For BaSeS3 (P2_1/m), the question is which thickness of a film with (100) faces brings the ionisation energy to 5.11 eV within 0.02 eV. Calculations with PBEsol in VASP were used to find out. In practice, runs were possible at the following settings and no others: 5.4, 10.9, 16.3 and 21.7 Å.

Starting at 16.3 Å gives a value of 4.78 eV. Since this is too low and a single run gives no direction, a second run followed at 10.9 Å, giving 4.84 eV. Moving in the same direction but further, to 5.4 Å, gives 5.10 eV. This is close enough to 5.11 eV to meet the tolerance, and so the search ended.